Among 8 point defects in crystals that contain nitrogen, the search is for a crystal with a defect formation energy of 7.0 eV, allowing 0.2 eV. Each candidate's defect formation energy is computed in turn with PBEsol in VASP.

The table below lists the candidates together with their outward shift of the neighbours, as obtained in earlier calculations.

| candidate | crystal structure | defect | mean outward shift of neighbours (Å) |
|---|---|---|---|
| GaInN2 | P3m1 | N vacancy (next to 3 Ga and 1 In), cell of 35 atoms | 0.03 |
| Sc3AlN4 | R-3m | Sc-on-Al antisite, cell of 32 atoms | 0.06 |
| ScAlN2 | Cmmm | Al vacancy, +1.6% biaxial strain in the (110) plane, cell of 31 atoms | 0.22 |
| Al2GaN3 | P-3m1 | N vacancy (next to 3 Al and 3 Ga), cell of 23 atoms | -0.02 |
| InAlN2 | P3m1 | N vacancy (next to 1 Al and 3 In), cell of 35 atoms | -0.07 |
| HfGe5N8 | I-4 | N vacancy (next to 2 Ge and 1 Hf), cell of 27 atoms | -0.18 |
| Ga2InN3 | P3m1 | Ga vacancy (site 2 of 2), cell of 23 atoms | 0.24 |
| Hf2N2O | I4/mmm | N vacancy, cell of 24 atoms | 0.06 |

Earlier results for point defects in crystals that contain nitrogen show that those with a larger outward shift of the neighbours mostly also have a higher defect formation energy, and this guides the choice among the candidates.

The first calculation, for the N vacancy in HfGe5N8, yields 1.6 eV.

With the value below the target, the Sc-on-Al antisite in Sc3AlN4 is chosen for its larger outward shift of the neighbours of 0.06 Å. Its result is -1.3 eV.

Despite its outward shift of the neighbours, the Sc-on-Al antisite in Sc3AlN4 leaves the value further from the target than before. The guide is imperfect, and the search goes on from here. Since the value is too low, the next candidate should have a larger outward shift of the neighbours. The Ga vacancy in Ga2InN3, with 0.24 Å, gives 6.9 eV.

The result identifies this crystal as the one sought, which concludes the search.